Which of 14 crystals with the Heusler structure reaches a bulk modulus of 102 GPa, to within 7 GPa? Candidates are calculated in turn with MACE-MPA-0 in MACE. Earlier calculations provide the mean nearest-neighbour distance of all candidates, as summarized below.

| candidate | mean nearest-neighbour distance (Å) |
|---|---|
| MnInNi2 | 2.6314 |
| BeFeCo2 | 2.3780 |
| CsNa2Bi | 3.5833 |
| Ca2LiIn | 3.3617 |
| CsNa2As | 3.3388 |
| V2FeW | 2.5912 |
| ZrGaCo2 | 2.6210 |
| TbZn2Ga | 2.8766 |
| CsNa2Sb | 3.4990 |
| Al2CoRu | 2.5400 |
| MgInNi2 | 2.6815 |
| MnNi2Sb | 2.6369 |
| Li2LaSn | 3.0322 |
| MnCo2Sb | 2.5952 |

Within crystals with the Heusler structure, those with a larger mean nearest-neighbour distance have mostly shown a lower bulk modulus in earlier results, and the selection follows this rule. Calculation starts with Ca2LiIn, whose bulk modulus comes out at 25 GPa. A value that is too low calls for a smaller mean nearest-neighbour distance, so Li2LaSn, whose mean nearest-neighbour distance is 3.0322 Å, is calculated next, giving 52 GPa. Following a straight line through the two latest results, the target lies at a mean nearest-neighbour distance near 2.4220 Å, so BeFeCo2 (2.3780 Å), the nearest remaining candidate, is tried and gives 196 GPa. A straight line through the last two results puts the target at a mean nearest-neighbour distance of about 2.8050 Å. Of the remaining candidates, TbZn2Ga comes nearest with 2.8766 Å and gives 56 GPa. The last two results, taken along a straight line, suggest a mean nearest-neighbour distance of roughly 2.7128 Å. Among the candidates left, MgInNi2 with 2.6815 Å is the closest match and gives 106 GPa. This is the crystal sought, and the search ends.